This section searches 11 films with (11-20) faces for one whose surface energy is 0.47 J/m², within 0.02 J/m². Each candidate is calculated separately with PBE in VASP 6.6.1. Values of mean nearest-neighbour distance from earlier calculations are available for all candidates and are given below.

| candidate | crystal structure | film | mean nearest-neighbour distance (Å) |
|---|---|---|---|
| SrMg2Bi2(11-20) | P-3m1 | 9.7 Å | 3.014 |
| CdPb3S4(11-20) | R-3m | 6.2 Å | 2.639 |
| Ni2SbTe2(11-20) | P6_3/mmc | 5.8 Å | 2.512 |
| Si2GeC(11-20) | R3m | 5.1 Å | 2.001 |
| Ga3Sb2As(11-20) | P3m1 | 8.6 Å | 2.577 |
| ZnTe(11-20) | wurtzite | 4.4 Å | 2.593 |
| Ga2In3As3P2(11-20) | R3m | 8.4 Å | 2.490 |
| Al4Bi2SbP(11-20) | P3m1 | 6.5 Å | 2.591 |
| Sn2TeSe(11-20) | R-3m | 4.4 Å | 2.832 |
| MnCdTe2(11-20) | P-3m1 | 6.4 Å | 2.750 |
| MgTe(11-20) | wurtzite | 6.9 Å | 2.759 |

Earlier results for films with (11-20) faces show that a larger mean nearest-neighbour distance mostly goes with a lower surface energy. This tendency guided the choice of candidates. For the first candidate, Si2GeC(11-20), the surface energy comes out as 0.65 J/m². To lower the result, a candidate with a larger mean nearest-neighbour distance is selected: Ga2In3As3P2(11-20) (2.490 Å), giving 0.46 J/m². Its value lies within the tolerance, and it is thus the crystal sought.